**Finding the biaxial strain in the (0001) plane that gives Sr3GeS (P3m1) a chosen mean nearest-neighbour distance**

Problem: find the biaxial strain in the (0001) plane for which the calculated mean nearest-neighbour distance of Sr3GeS (P3m1) lies within 0.01 Å of 3.12 Å. Method: SevenNet-l3i5, in SevenNet 0.13.0. Only the following settings are available for runs: 0, +1, +2 and +3 %.

We begin at +1 % and obtain 3.08 Å.

At this stage the value is too low. Physics helps with the next step: stretching a crystal usually moves its atoms apart. We therefore choose +2 %, which gives 3.10 Å.

The linear estimate from the last two runs is about +3.0 %. The nearest setting we can use is +3 %, and it yields 3.12 Å.

This result is close enough to the target of 3.12 Å, and we stop here after three runs.